**Selecting from crystals that contain magnesium by elastic constant C44**

Using MACE-MPA-0 in MACE 0.3.16, candidates from 9 crystals that contain magnesium are calculated one after another to find an elastic constant C44 of 14 GPa, within 2 GPa.

Each candidate's formation energy, known from earlier calculations, appears in the following table.

| candidate | structure | formation energy (eV/atom) |
|---|---|---|
| MgZnO2 | P-6m2 | -2.147 |
| CaMgPt6O8 | Pm-3 | -1.078 |
| Mg5Te4Se | R3m | -0.960 |
| LaMg2SbO6 | R-3 | -2.570 |
| MgCd2Ag4Sn | R-3m | -0.079 |
| Mg4SiGeO8 | I-4 | -2.684 |
| Y2Mg3As4 | P-43m | -0.700 |
| MgAlAu2 | P6_3/mmc | -0.491 |
| MgZnHgS3 | P3m1 | -0.764 |

Guiding the choice is a trend seen in earlier results for crystals that contain magnesium, where a higher formation energy mostly goes with a lower elastic constant C44.

A first calculation, for CaMgPt6O8, yields an elastic constant C44 of 25 GPa.

Too high. Next comes Y2Mg3As4, whose formation energy is higher, at -0.700 eV/atom, and its result is 10 GPa.

Drawing a straight line through the two latest results gives a formation energy of about -0.801 eV/atom. Among the remaining crystals, MgZnHgS3 (-0.764 eV/atom) is nearest, with a result of 17 GPa.

Here the screening comes to an end with no hit. The rule behind the search, together with the results so far, calls for a formation energy between -0.764 eV/atom and -0.700 eV/atom, and the list of untried candidates holds none in that range. With 17 GPa, the value for MgZnHgS3 was the closest.